## Identifying crystals of 5 elements with a target formation energy

This study searches 12 crystals of 5 elements for a formation energy of -1.34 eV/atom within 0.10 eV/atom. Each candidate is evaluated in turn with r2SCAN as implemented in the unnamed code. The candidates are listed below together with their volume per atom, as obtained in earlier calculations.

```
candidate      structure  volume per atom (Å³)
LaScAlGaO6            R3                 10.85
Sr5CaGeSnO2         Amm2                 25.69
Al2Ga2SiGeO10         P1                 11.53
Zr2WMoSi4Ge4        Pmm2                 15.67
Zr2HfTi2NbN6        Amm2                 11.03
AlGaIn2Se3S3          P1                 21.69
Cu2HgSiSe3S           Cm                 21.65
AlGaCu2Te2Se2         C2                 24.50
ZrHfTa4Nb6N12         Cm                 10.81
Li2SeC2SN2            P1                 21.82
BaSrTiSnO6          Pmm2                 13.14
Ga2SnPbAs2P2          Cm                 21.94
```

Among crystals of 5 elements, previous calculations show that a larger volume per atom generally accompanies a higher formation energy. The selection is informed by this correlation. The initial calculation, for AlGaCu2Te2Se2, returns a formation energy of -0.50 eV/atom. Since the result lies above the target, the next candidate should have a smaller volume per atom. The choice is Cu2HgSiSe3S (21.65 Å³), giving -0.39 eV/atom. Contrary to expectation, Cu2HgSiSe3S takes the result further from the target. The volume per atom is thus not all that matters, and the search proceeds. With the value too high, a smaller volume per atom is sought, and Zr2WMoSi4Ge4 (15.67 Å³) is selected. It returns -0.18 eV/atom. Zr2WMoSi4Ge4 does not follow the expected trend, as its result lies further from the target. Evidently the volume per atom is not decisive on its own, and further candidates are calculated. With the value too high, a smaller volume per atom is sought, and ZrHfTa4Nb6N12 (10.81 Å³) is selected. It returns -1.37 eV/atom. The target is reproduced within the tolerance, and this crystal is accordingly selected.